The transverse strain of LaFeSi (P4/nmm) depends on the strain along [110] under uniaxial stress. Runs with r2SCAN in the unnamed plane-wave code are used to find where it comes to 0.39 %, within 0.04 %. Runs can only be done at -1, -0.5, +0.5 and +1 %. Nothing in between is available.

At +0.5 %, the first calculation yields -0.18 %.

So far the result is too low. It is known that a crystal that is stretched in one direction usually shrinks across it. This points to -1 % as the next setting, and it gives 0.37 %. This lies within the tolerance, and the search ends.